Runs with rigid-ion Morse in LAMMPS determine at which strain along [0001] under uniaxial stress the uniaxial stress of MgZn3O4 (P3m1) comes to -1.47 GPa, within 0.20 GPa. The available settings are limited to -2, -1, +1 and +2 %.

Starting at -1 %, the result is -0.75 GPa. The current value is too high, and more stretching needs more tensile stress. The search therefore moves to -2 %, which yields -1.33 GPa. The result meets the target of -1.47 GPa within tolerance, so the search stops here, after two runs.